The aim is to find the strain along [001] under uniaxial stress that gives LaB6 (Pm-3m) a volume per atom of 10.153 Å³, to within 0.010 Å³. Runs with PBEsol in the unnamed code settle the question. Runs are available only at the following settings: 0, +1, +2 and +3 %.

Starting at 0 %, the calculation gives 10.063 Å³. At this point the value is too low. We know that stretching a crystal usually gives it more volume. Following that, the next choice is +1 %, and the result is 10.154 Å³. The result lies within the tolerance, and the search is finished. An interpolation between the runs puts the point of exactly 10.153 Å³ at about +0.99 %.